This memo tracks a search on Hf3Ti5Si8 (Pmm2). The pressure is varied until the lattice parameter c is 8.059 Å within 0.040 Å. All runs use LDA in SIESTA 5.4.2. We can run at 0, 5, 10 and 20 GPa and at no other setting.

Run 1 at 20 GPa gives 7.980 Å. The value so far is too low. Since pressure usually shortens the lattice parameters, the next setting is 5 GPa. It gives 8.641 Å. The results at 5 GPa and 20 GPa bracket the target. We run at 10 GPa. Result: 8.201 Å. No setting meets the tolerance. The target 8.059 Å lies between the results for 10 GPa and 20 GPa, two neighbouring settings. Neither is close enough. The nearest is 20 GPa, with 7.980 Å. A straight line between the two results reaches the target at about 16.4 GPa.